Selecting among crystals that contain germanium by effective electron mass

Among 15 crystals that contain germanium, one with an effective electron mass of 0.39 mₑ, within 0.02 mₑ, is sought. Calculations use LDA in SIESTA 5.4.2, one candidate per run. Crystal structures were relaxed beforehand with PBEsol.

Earlier calculations give the band gap for each candidate:

```
candidate   structure  band gap (eV)
ZnBeGeSnP4        I-4          1.014
Ge2SiN4            Cc          2.643
Si4GeSn          C222          0.323
Hf2Si3GeN8         Cm          1.776
SiGe3N4O2          P1          3.284
Sr2ZrGeO6        Amm2          2.149
HfSi3Ge2N8         Cm          1.354
Al2Ga2GeO8       C2/m          2.861
HfGeO3           P4mm          1.411
SiGeSn2O8         I-4          1.392
Zr2GeSnO8        Cmm2          2.291
Ca2ZrGeO6        Amm2          2.716
GeSn3O8          Pmmm          0.435
ZrGeO4          P-4m2          0.898
Sc2SiGeO7        C2/m          4.293
```

Earlier results for crystals that contain germanium show that those with a larger band gap mostly have a larger effective electron mass. This guides the choice of the next candidate.

The search starts with ZrGeO4: effective electron mass is 0.25 mₑ. The value is too low. HfSi3Ge2N8, whose band gap is larger at 1.354 eV, gives 0.38 mₑ. The target is met within the tolerance, and this crystal ends the search.